For BiSbTe2Se (Cm), the aim is a volume per atom of 31.652 Å³, within 0.020 Å³. The question is what strain along [100] under uniaxial stress gets there, and r2SCAN+D3(BJ) calculations in VASP answer it. Not every setting is open to calculation. Runs can be carried out at -2.4, -1.6, -0.8 and 0 % only.

At 0 %, the starting point, the result is 32.100 Å³. It is well established that stretching a crystal usually gives it more volume. Given that the current value is too high, -0.8 % is the natural next choice, and it yields 31.948 Å³. A straight line through the last two runs reaches the target at about -2.36 %. The nearest available setting is -2.4 %, which gives 31.649 Å³. This lands close enough to the target of 31.652 Å³, and the search stops there.